We seek the thickness of a film with (10-10) faces at which Nb2C (CdI2 type) has a density of states near the Fermi level of 1.02 states/eV per atom, to within 0.02 states/eV per atom, and we use PBEsol in Quantum ESPRESSO 7.5 to find it. Our calculations admit no settings other than 5.4, 8.1, 10.8 and 13.5 Å.

We start the search at 10.8 Å, which gives 0.69 states/eV per atom.

Too low a value and only one run leave the direction open. A second calculation at 8.1 Å returns 0.88 states/eV per atom.

We continue in the same direction, since the last step does not go far enough, and run at 5.4 Å. This gives 1.01 states/eV per atom.

With this value inside the tolerance, the search stops. It takes three runs in all.